## Finding the biaxial strain in the (010) plane that gives SnSiO4 (Cmmm) the wanted minimum direct gap

For SnSiO4 (Cmmm), I'm looking for the biaxial strain in the (010) plane that gives a minimum direct gap of 4.06 eV ± 0.05 eV, using G0W0@LDA in ABINIT. Before these calculations, the structures had been relaxed with PBEsol. The settings we could run are -1.5, -0.75, 0, +0.75 and +1.5 %. Nothing in between was computed.

At 0 % the result is 4.27 eV.

The value is above the target, but one run says nothing about the slope. A second run at -1.5 % gives 4.76 eV.

A linear estimate gives about +0.64 %. The closest available setting is +0.75 %, with 4.03 eV.

That is within the tolerance, so the search stops here.